Which of 11 crystals of the Cu3Au type has a volume per atom of 18.7 Å³, within 0.6 Å³? To find out, I calculated the volume per atom of the candidates one at a time with r2SCAN in the unnamed code. The table below lists the mean atomic mass of each candidate, which was known beforehand:

<table>
<tr><th>candidate</th><th>mean atomic mass (u)</th></tr>
<tr><td>In3As</td><td>105</td></tr>
<tr><td>Pt3Pb</td><td>198</td></tr>
<tr><td>Si3B</td><td>24</td></tr>
<tr><td>TiC3</td><td>21</td></tr>
<tr><td>Ge3S</td><td>62</td></tr>
<tr><td>TiSi3</td><td>33</td></tr>
<tr><td>InSb3</td><td>120</td></tr>
<tr><td>NaRu3</td><td>82</td></tr>
<tr><td>As3S</td><td>64</td></tr>
<tr><td>Rb3Ag</td><td>91</td></tr>
<tr><td>CuAu3</td><td>164</td></tr>
</table>

To choose the next candidate, I relied on earlier results for crystals of the Cu3Au type: those with a higher mean atomic mass mostly show a larger volume per atom.

1. The search began with Si3B, which gave 11.7 Å³.
2. That is too low, so I took a crystal with a higher mean atomic mass next: As3S, with a mean atomic mass of 64 u. It gave 18.4 Å³.

This is the crystal sought. The search took two runs in total.